**Reaching a chosen density in Al2Cu (I4/mcm) by adjusting pressure**

The question here concerns Al2Cu (I4/mcm): what pressure brings its density to 4.804 g/cm³, give or take 0.020 g/cm³? Calculations with LDA, carried out in ABINIT 10.8.3, provide the answer. The settings available for the runs are limited to 0, 1.5, 3 and 6 GPa.

The search opens with a run at 0 GPa, and the result is 4.652 g/cm³. The result up to this point is too low. It is known that pressure raises the density, so the setting has to be shifted accordingly, and with 3 GPa the calculation gives 4.767 g/cm³. The direction was correct but the step not large enough, so we continue to 6 GPa, which gives 4.873 g/cm³. The search ends without a suitable setting. The results for the neighbouring settings 3 GPa and 6 GPa lie on either side of the target of 4.804 g/cm³, but neither falls within the tolerance. The closer of the two is 3 GPa, with 4.767 g/cm³, and a straight line between the two results would reach the target at about 4.0 GPa.

The following table brings together all of these runs and keeps them in the order in which they were made.

| pressure (GPa) | density (g/cm³) |
|---|---|
| 0 | 4.652 |
| 3 | 4.767 |
| 6 | 4.873 |